There are 13 candidates, all crystals that contain beryllium. The goal is a mean nearest-neighbour distance of 2.2694 Å, with a tolerance of 0.0200 Å. Calculations use PBEsol in GPAW 26.7.0, one crystal at a time.

The table below gives the known mean atomic mass of each candidate.

| candidate | structure | mean atomic mass (u) |
|---|---|---|
| Sc2BeP2S | P-6m2 | 32.2 |
| BeGeBi2 | P3m1 | 124.9 |
| K4BeAs2 | R-3m | 45.0 |
| K4BeSb2 | R-3m | 58.4 |
| La2Be3P4 | P-6m2 | 47.6 |
| ZnBeSe2 | P-4m2 | 58.1 |
| Be2TeS | P-4m2 | 44.4 |
| Be2Ru | P6_3/mmc | 39.7 |
| BeHg2SeS2 | P3m1 | 92.2 |
| Be2SiGeAs2P2 | P1 | 41.3 |
| BeSiAs2 | R3m | 46.7 |
| Be2HgTe2S | P3m1 | 84.3 |
| Be2SiGeAs3P | P1 | 46.8 |

For crystals that contain beryllium, mean atomic mass and mean nearest-neighbour distance tend to rise together. Earlier results show a higher mean atomic mass mostly paired with a larger mean nearest-neighbour distance. This steers the choice.

The first candidate is BeHg2SeS2. Its mean nearest-neighbour distance comes out at 2.3344 Å.

The result exceeds the target. So the search moves to a lower mean atomic mass, picking Be2HgTe2S (84.3 u). The result is 2.3435 Å.

The rule of thumb fails for Be2HgTe2S. The result moved away from the target. The mean atomic mass is only a partial guide. Being too high, the result led to the choice of K4BeSb2, a crystal with a lower mean atomic mass of 58.4 u, which yielded 2.9885 Å.

Against expectation, K4BeSb2 moved the result away from the target. The mean atomic mass does not explain everything. To bring the value down I go to a lower mean atomic mass: Be2Ru at 39.7 u gives 2.2565 Å.

This is the crystal sought. The search ends after four runs.